Finding the pressure that gives BN (wurtzite) a chosen c-axis lattice thermal conductivity at 300 K

We want to know at which pressure the c-axis lattice thermal conductivity at 300 K of BN (wurtzite) comes to 748.3 W/(m K), allowing a deviation of 5.0 W/(m K). Calculations with PBEsol in VASP give the answer. The runs can only be made at the following settings: 0, 3, 6 and 9 GPa.

We start at 0 GPa. This gives 685.8 W/(m K). The first run was made at an extreme setting, and the result was below the target. This leaves settings on one side only. We therefore try 6 GPa next and obtain 751.6 W/(m K). This meets the tolerance, and the search finishes. Between the runs, an interpolation gives about 5.70 GPa as the point where the value equals 748.3 W/(m K) exactly.